### Searching among crystals of three elements for a crystal with a target volume per atom

Target: a volume per atom of 12.1 Å³, within 0.5 Å³, among 13 crystals of three elements. Method: SevenNet-l3i5 in SevenNet 0.13.0, one candidate per run.

For every candidate, the mean atomic mass is known in advance:

| candidate | mean atomic mass (u) |
|---|---|
| Si3Ge3N8 (C2) | 29.6 |
| In4SeS5 (C2) | 69.9 |
| ZnHgO2 (Cmmm) | 74.5 |
| SmCuSn (P6_3mc) | 110.9 |
| Hf3NbO8 (Amm2) | 63.0 |
| Pb4Sb2O (I4/mmm) | 155.5 |
| LiPd2Ge (Heusler) | 73.1 |
| Cd3PdN (Pm-3m) | 91.5 |
| NbVW2 (P2/m) | 127.9 |
| Ag8O3F (P-3m1) | 77.5 |
| Al8Co3Ni5 (Pmmm) | 42.9 |
| Na2HgO2 (I4/mmm) | 55.7 |
| KInO2 (R-3m) | 46.5 |

The choice of candidates is guided by a trend seen in earlier results for crystals of three elements: where the mean atomic mass is higher, the volume per atom is mostly larger as well. Starting with Na2HgO2, the calculated volume per atom is 16.3 Å³. The result lies above the target, which points to a lower mean atomic mass. The next candidate is Si3Ge3N8, with 29.6 u, and it gives 10.6 Å³. From the last two points, a straight line suggests a mean atomic mass of about 36.5 u. Among those left, Al8Co3Ni5 is closest at 42.9 u. Its result is 12.0 Å³. This crystal is the one that was looked for, so the search ends here.